## A search among films with (100) faces for a chosen ionisation energy

The task here is to find, among 16 films with (100) faces, a crystal whose ionisation energy is 5.898 eV within 0.100 eV. Each candidate is calculated in turn with LAK in VASP. The crystal structures used here had been relaxed beforehand with r2SCAN.

As a starting point, earlier calculations supply the band gap of each candidate, summarised below.

```
candidate      crystal structure              film  band gap (eV)
NaNO2(100)                  Imm2             8.9 Å           2.70
SnSiO4(100)              P-42_1m             9.1 Å           2.82
KMgBi(100)                P4/nmm            12.2 Å           0.50
B3P2N(100)                  Imm2             6.0 Å           1.46
YClO(100)                 P4/nmm             9.7 Å           4.79
SiO2(100)                 rutile            10.5 Å           5.68
PbHBrO(100)                 Pnma             3.6 Å           3.05
SnPbTeSe(100)             P4/nmm             6.6 Å           0.33
Si2Ge3Sn(100)             Pmn2_1   8.1 Å, H-capped           1.68
ZrO2(100)               P4_2/nmc            10.8 Å           4.06
P3N5(100)                   Imm2             3.9 Å           0.17
In3As2P(100)                Imm2             8.5 Å           1.50
Si3Sn(100)                  C2/m  13.2 Å, H-capped           1.42
PbSbS2Br(100)               C2/m            20.5 Å           1.08
Al4GaSb5(100)               Imm2             8.7 Å           1.11
LiC(100)                    Immm             5.4 Å           3.87
```

For films with (100) faces, earlier results indicate that the ionisation energy is mostly higher where the band gap is larger. The choice of candidates follows this trend. For PbSbS2Br(100), the first candidate, the calculation yields 5.238 eV. The result lies below the target, and we therefore turn to a crystal with a larger band gap: Si2Ge3Sn(100), whose band gap is 1.68 eV. It gives 4.763 eV. With Si2Ge3Sn(100) the value moves away from the target, which shows that the band gap is not the only factor. We carry on with the search. Since the value is too low, we choose PbHBrO(100), which has a larger band gap of 3.05 eV. The calculation yields 6.264 eV. If the value changed linearly with the band gap, the target would lie at about 2.72 eV. Of the candidates still open, NaNO2(100) (2.70 eV) is the closest, and it gives 5.798 eV. Since the result falls within the tolerance, the search ends with this crystal.